The aim here is to find the strain along [11-20] under uniaxial stress at which TaNb4N5 (P-6m2) attains a density of 9.330 g/cm³, to within 0.008 g/cm³. The answer comes from calculations with PET-OMat-S, run in UPET. Calculations are available only at the following settings: -1, 0, +1 and +2 %.

The first run, at +1 %, gives 9.282 g/cm³. It is well established that stretching a crystal usually lowers its density. As the current result was too low, the setting 0 % was the sensible next choice, and it returned 9.336 g/cm³. The value is acceptably close to 9.330 g/cm³, and no further runs are required.